For HC4BrN (P-1), the task is to find the biaxial strain in the (100) plane at which the minimum direct gap equals 1.69 eV to within 0.01 eV. The runs below are r2SCAN+D4 calculations done in the unnamed code. Calculations are available at 0, +1.2, +2.4 and +3.6 % and at no other settings.

A first calculation at 0 % yields 1.66 eV.

The first run used a setting at one end of the range, and its value came out too low. Only settings on one side remain, so the next run uses +1.2 %. It gives 1.70 eV.

This meets the tolerance, and the search finishes.

An interpolation between the runs places the exact value of 1.69 eV near +0.90 %.